Target: a band gap of 6.8 eV, within 0.3 eV. Candidates: 12 crystals of three elements. Method: PBE0@PBE in GPAW, one candidate per run. The crystal structures were relaxed beforehand with r2SCAN+D3(BJ). Each candidate's mean atomic mass is known in advance and listed below.

\begin{tabular}{lrr}
\hline
candidate & structure & mean atomic mass (u) \\
\hline
Si2H2O3 & R-3 & 15.2 \\
SnPbI6 & R3 & 135.9 \\
In2TeSe & P3m1 & 109.1 \\
W2MoS6 & P3m1 & 72.9 \\
H2SeO3 & P1 & 21.5 \\
BiSBr & Pnma & 107.0 \\
BiTeI & P6\_3mc & 154.5 \\
Sb2Te2S & Cm & 106.2 \\
CaH2O2 & P-3m1 & 14.8 \\
GaInSe2 & P3m1 & 85.6 \\
AlHO2 & Cmc2\_1 & 15.0 \\
GaInS2 & P6\_3mc & 62.2 \\
\hline
\end{tabular}

For crystals of three elements, earlier results show mean atomic mass and band gap mostly moving in opposite directions. A higher mean atomic mass therefore points to a smaller band gap.

First calculated is SnPbI6: 2.0 eV. This is too low, so the next candidate has a lower mean atomic mass: GaInS2, at 62.2 u. It gives 2.6 eV. Below the target. Next is CaH2O2, whose mean atomic mass is lower at 14.8 u, giving 6.9 eV. This is the crystal the search was looking for.